We are looking for a crystal with a shear modulus of 122.4 GPa, give or take 5.0 GPa, among 11 crystals that contain lead. Each candidate is calculated in turn with PET-OMAD-S+D3(BJ), using UPET. From earlier work, the volume per atom of each candidate is as follows.

| candidate | volume per atom (Å³) |
|---|---|
| Cs2SnPbI6 (Pmc2_1) | 39.698 |
| ZrHfPb2S6 (Pmc2_1) | 21.350 |
| Si5PbN8 (Pm) | 11.165 |
| Cs2Pb2Br3Cl3 (Fmmm) | 36.512 |
| Si2GePbO8 (Pm) | 9.537 |
| Si5PbC6 (P31m) | 11.170 |
| ZrHf3Pb4S12 (Pm) | 21.331 |
| Cs4Pb4BrCl11 (Pm) | 30.873 |
| Si5PbC6 (P3m1) | 11.282 |
| Si7PbC8 (Pm) | 10.982 |
| Zr3HfPb4S12 (Pm) | 21.377 |

As a guide: in earlier results for crystals that contain lead, a larger volume per atom usually came with a lower shear modulus.

A first run on Zr3HfPb4S12 returns a shear modulus of 28.6 GPa. Since that is too low, Si2GePbO8 is run next for its smaller volume per atom (9.537 Å³). It gives 125.8 GPa. This crystal is the one sought, and the search ends.